### Search of crystals of space group Cmcm that contain oxygen for a wanted band gap

Among 10 crystals of space group Cmcm that contain oxygen, one with a band gap of 2.411 eV, within 0.090 eV, was to be found. Candidates were calculated one at a time with PBEsol in CP2K. The formation energy of each candidate is known from earlier calculations and is listed below.

| candidate | formation energy (eV/atom) |
|---|---|
| Rb2FeO4 | −1.47 |
| AgNbO3 | −1.86 |
| MnBiO4 | −1.33 |
| Li2FeO4 | −1.47 |
| Na2FeO4 | −1.38 |
| NaTaO3 | −2.80 |
| Ca3Sn2O7 | −2.31 |
| ScBiSO2 | −1.89 |
| MgSeO4 | −1.44 |
| K2FeO4 | −1.47 |

For crystals of space group Cmcm that contain oxygen, a higher formation energy has been found in earlier results to go mostly with a smaller band gap. The choice was guided by this.

The search was started with K2FeO4, which gave 0.931 eV.

To bring the result up, Ca3Sn2O7 was taken next, as its formation energy of −2.31 eV/atom is lower. It gave 2.048 eV.

Too low a result was obtained, and the next candidate, NaTaO3, was picked for its lower formation energy of −2.80 eV/atom. Its result is 2.394 eV.

After three runs, NaTaO3 was found to meet the target, with 2.394 eV.